This section looks for a transverse speed of sound of 4.175 km/s among 8 crystals that contain silicon, with a tolerance of 0.060 km/s. Calculations use PET-OMat-S+D3(BJ) in UPET and are done one by one.

We already have the mean atomic mass for every candidate, as follows.

| candidate | structure | mean atomic mass (u) |
|---|---|---|
| CuSi2P3 | Imm2 | 35.4 |
| TiPtSi | half-Heusler | 90.3 |
| SiGe5N8 | I-4 | 35.9 |
| Hf3Si3N8 | R-3m | 52.3 |
| Si5SnN8 | Pm | 26.5 |
| HfNiSi | half-Heusler | 88.4 |
| CdCu2SiTe4 | Aem2 | 97.2 |
| Zr3HfSi4S4 | I4mm | 57.7 |

Among crystals that contain silicon, earlier results link a higher mean atomic mass to a lower transverse speed of sound in most cases. We use this to choose.

HfNiSi is calculated first. The transverse speed of sound is 3.215 km/s.

The value is below the target, so we pick a lower mean atomic mass. Zr3HfSi4S4 has 57.7 u and gives 4.188 km/s.

This crystal matches the target. No further candidates are needed.